At which pressure does the change in volume per atom of YSe (rock salt) reach -1.1 %, within 0.2 %? Calculations with r2SCAN in VASP answer this. Only the settings 1, 2, 3 and 4 GPa are available for runs.

We start at 3 GPa. The result is -3.3 %. This is too low. One run does not show which way to go. So a second run is made at 4 GPa. It gives -4.2 %.

Drawing a straight line through the last two results gives about 0.6 GPa. The run at 1 GPa, the nearest setting, yields -1.2 %. This meets the target of -1.1 % within the tolerance. The search ends after three runs.